Among 13 crystals of space group I-4m2, we look for one whose effective hole mass lies within 0.10 mₑ of 0.43 mₑ. The calculations use VASP 6.6.1 at the r2SCAN level, one candidate at a time. Structural relaxation was carried out separately, using PBE, before the properties were calculated.

For reference, the table below lists the band gap of every candidate, taken from earlier calculations.

| candidate | band gap (eV) |
|---|---|
| Si2Ge3Sn | 0.41 |
| TaSi2BiO8 | 2.01 |
| ScSnSe2I | 0.87 |
| Si4GeC5 | 1.73 |
| ZrHfGe2O8 | 4.61 |
| Si3GePb4C8 | 1.02 |
| Sc2AsPO8 | 4.42 |
| Zn4CdS5 | 2.20 |
| Mg5TeSe4 | 2.44 |
| Zr2TiSiO8 | 3.96 |
| LuTaO4 | 3.06 |
| Zn4CdSe5 | 1.46 |
| Zn4CdTe5 | 1.44 |

In earlier results for crystals of space group I-4m2, crystals whose band gap is larger mostly have an effective hole mass that is larger as well. This trend steers the search.

The first candidate is Zn4CdTe5, with a calculated effective hole mass of 0.22 mₑ. Too low. The next choice is Si4GeC5, whose band gap of 1.73 eV is larger, and it yields 0.45 mₑ. This is the crystal the search was looking for, so it ends here.